The goal is the pressure at which NbAs (I4_1md) has a volume per atom of 17.17 Å³, to within 0.05 Å³. Each run uses PBE in GPAW 26.7.0. Runs are possible only at 0, 2.5, 5 and 10 GPa.

At 0 GPa, the result is 17.68 Å³.

The value so far is too high. Since pressure lowers the volume per atom, the next setting is 2.5 GPa. It gives 17.42 Å³.

The linear estimate from the last two runs is about 4.9 GPa. We take 5 GPa, the nearest available, and obtain 17.17 Å³.

That is within the tolerance, so no further run is needed. Total: three runs.